On locating a prescribed effective hole mass among crystals that contain nitrogen

One of 9 crystals that contain nitrogen with an effective hole mass of 0.54 mₑ, within a tolerance of 0.01 mₑ, is sought. The candidates are calculated in turn with PBEsol, using SIESTA. The crystal structures had been relaxed beforehand with r2SCAN.

The table below lists the band gap of the candidates, as obtained in earlier calculations.

```
candidate	band gap (eV)
AlIn3N4 (Pm)	0.44
YSc4InN6 (C2/m)	0.70
Sc2AlIn2N5 (R3m)	0.90
Sc6GaInN8 (C2)	0.77
Si3Ge2SnN8 (Pm)	2.57
TaAgN2 (R-3m)	0.75
ScAl4InN6 (C2/m)	2.32
ZnGeN2 (Pna2_1)	2.04
GaAl3N4 (Cm)	3.59
```

The choice is guided by a trend seen in earlier results for crystals that contain nitrogen: among them, a larger band gap mostly goes with a larger effective hole mass.

As the first candidate, Si3Ge2SnN8 is taken. Its effective hole mass comes out as 1.26 mₑ.

The value is too high. The next candidate is therefore AlIn3N4, whose band gap is smaller, at 0.44 eV, and for which 0.20 mₑ is obtained.

From a straight line through the two most recent results, a band gap of about 1.12 eV is expected to meet the target. The next candidate is Sc2AlIn2N5, whose band gap of 0.90 eV comes closest, and the result is 0.57 mₑ.

A linear estimate from the last two results puts the target at a band gap of about 0.86 eV. The closest remaining candidate is Sc6GaInN8 (0.77 eV), for which 0.54 mₑ is obtained.

The target of 0.54 mₑ is met within the tolerance, and the search among the crystals ends here.